Search among crystals of space group Pm for a crystal with a given volume per atom

Which of 10 crystals of space group Pm has a volume per atom of 8.85 Å³, within 0.60 Å³? I calculate the volume per atom candidate by candidate with PBE in VASP 6.6.1. I use the known mean atomic mass of each candidate, given in this table:

| candidate | mean atomic mass (u) |
|---|---|
| AlIn7As6P2 | 83.9 |
| GeSn5N8 | 55.6 |
| CoNiPd2Si2Ge2 | 66.5 |
| CoRu3Si4 | 59.3 |
| SrCaHf2O4F4 | 52.1 |
| TaNbC2 | 74.5 |
| Pr2Cr12P7 | 53.5 |
| La3LuO6 | 68.8 |
| Ga2In2Sb2AsP | 89.8 |
| TiFe3B4 | 32.3 |

I guide the choice by a trend seen in earlier results for crystals of space group Pm: those with a higher mean atomic mass mostly have a larger volume per atom. I start with La3LuO6. Its volume per atom comes out as 16.02 Å³. The last value is too high. I continue with SrCaHf2O4F4, whose mean atomic mass of 52.1 u is lower, and get 13.03 Å³. With the result above the target, I go to a lower mean atomic mass and calculate TiFe3B4 (32.3 u). It gives 8.70 Å³. This crystal is the one I was looking for, so the search ends here.